The question is which of 11 crystals of space group Cm has a band gap of 2.12 eV, within 0.20 eV. The band gap is calculated with PW91 in SIESTA, one candidate at a time. Input data: the formation energy of each candidate, from earlier calculations.

\begin{tabular}{lr}
\hline
candidate & formation energy (eV/atom) \\
\hline
ScAlIn2O6 & -2.329 \\
ScGa3O6 & -2.301 \\
ScAl3O6 & -3.181 \\
Li4SiGeO6 & -2.229 \\
Zr3Ti3N4 & -1.550 \\
AlGaO3 & -2.438 \\
Zr3HfTi2N4 & -1.540 \\
Ti3VC2N2 & -1.363 \\
Cs2Rb2Se3S3 & -0.983 \\
Rb2K2Se3S3 & -0.920 \\
ScIn3O6 & -2.029 \\
\hline
\end{tabular}

Earlier results for crystals of space group Cm show a trend. Those with a higher formation energy mostly have a smaller band gap. This guides the choice of candidates. The first candidate is Rb2K2Se3S3. Its band gap comes out as 0.72 eV. Since the value is too low, Zr3Ti3N4 follows. Its formation energy of -1.550 eV/atom is lower. The calculation gives 0.00 eV. Against expectation, Zr3Ti3N4 moved the result away from the target. The formation energy does not explain everything. Since the value is too low, ScAlIn2O6 follows. Its formation energy of -2.329 eV/atom is lower. The calculation gives 2.03 eV. Its value meets the target of 2.12 eV within the tolerance. The search stops with this crystal.